The density should be 7.46 g/cm³, within 0.30 g/cm³. Candidates: 12 crystals of space group P2_1, calculated in turn with r2SCAN in VASP.

Known mean atomic mass of each candidate:

```
candidate    mean atomic mass (u)
PdRuSiGe                     77.1
Pd4Si3Ge                     72.8
W2Mo2BP                     100.2
SiGeSn2O8                    38.8
LiAgGeS3                     47.3
Ni2SiGe                      54.5
CoPdSi2                      55.4
VPb2Se2ClO8                  56.2
SiGeN2O                      28.9
Ge4SnPb                     102.7
NiRuSiGe                     65.1
PtRuSiGe                     99.2
```

Among crystals of space group P2_1, a higher mean atomic mass has mostly gone with a higher density in earlier results. The search uses this to pick candidates.

1. NiRuSiGe is calculated first and gives 8.51 g/cm³.
2. To bring the value down, CoPdSi2 is chosen for its lower mean atomic mass (55.4 u). Result: 7.51 g/cm³.

This crystal is the one that was looked for, and the search ends.